# A wanted ionisation energy among films with (110) faces

The search covers 10 films with (110) faces and looks for an ionisation energy of 6.668 eV ± 0.080 eV. Each candidate gets its own PBEsol calculation in the unnamed code. The band gap of each candidate is known from earlier calculations and appears below.

| candidate | crystal structure | film | band gap (eV) |
|---|---|---|---|
| HgTe(110) | – | 12 Å, Te at the surface | 0.4 |
| ScTaO4(110) | P2/c | 7.3 Å | 3.5 |
| GeO2(110) | rutile | 12.5 Å | 1.5 |
| ZnBeTe2(110) | I-42d | 10.3 Å | 1.7 |
| LiGe2N3(110) | Cmc2_1 | 14.3 Å | 2.5 |
| ZnO(110) | P4_2/mnm | 13.7 Å | 1.0 |
| SiS2(110) | I-42d | 7.8 Å | 2.3 |
| MgSe(110) | rock salt | 9.7 Å | 0.8 |
| ThBaTe4(110) | C2/m | 11.4 Å | 1.2 |
| YSc2N3(110) | I4/mmm | 4.6 Å | 0.3 |

Earlier results for films with (110) faces show a trend: the band gaps and ionisation energies mostly rise together. This trend steers the choice of the next candidate. We start with MgSe(110). Its ionisation energy comes out as 4.798 eV. The value is too low. Next comes SiS2(110), with a larger band gap of 2.3 eV, and it gives 6.708 eV. The result matches the target of 6.668 eV within the tolerance. This is the crystal the search looks for.